A search over biaxial strain in the (001) plane for a chosen in-plane stress of ZrSiS (P4/nmm)

The aim was to find the biaxial strain in the (001) plane at which the in-plane stress of ZrSiS (P4/nmm) reached -1.7 GPa, within 0.4 GPa. This was done with MACE-MPA-0 calculations in MACE 0.3.16. The calculations were restricted to the settings -1, -0.5, +0.5 and +1 %, and no other values were accessible.

Starting at +0.5 %, the first result was 1.8 GPa. The value so far was too high. Since more stretching needs more tensile stress, the next run used -0.5 %, which gave -1.8 GPa. That value was close enough to -1.7 GPa, and no further runs were made. In total the search took two runs.